Which of 9 crystals that contain sulfur had a Young's modulus of 100 GPa, within 3 GPa? To find out, we calculated the Young's modulus of one candidate at a time, using PBEsol in Quantum ESPRESSO.

The volume per atom of each candidate was already known from earlier calculations. We listed these values in the table below.

```
candidate	structure	volume per atom (Å³)
Cd3HgSeS3	P3m1	25.82
CdS	rock salt	19.74
LiNbS2	P6_3/mmc	15.34
Y4SeS3	Pm-3m	21.00
K4SeS	R-3m	34.42
MgPbS2	Pmmn	21.73
Cd2SeS	P3m1	26.48
Y4AsPS3	P-6m2	24.07
ScPb3S4	Pm-3m	23.76
```

Our choice was guided by earlier results for crystals that contain sulfur. In those, a larger volume per atom had mostly come with a lower Young's modulus. We began with MgPbS2 and obtained a Young's modulus of 84 GPa. Too low. We moved to a crystal with a smaller volume per atom and chose CdS, at 19.74 Å³. Its result was 100 GPa. This was the crystal we had been looking for, so the search stopped here.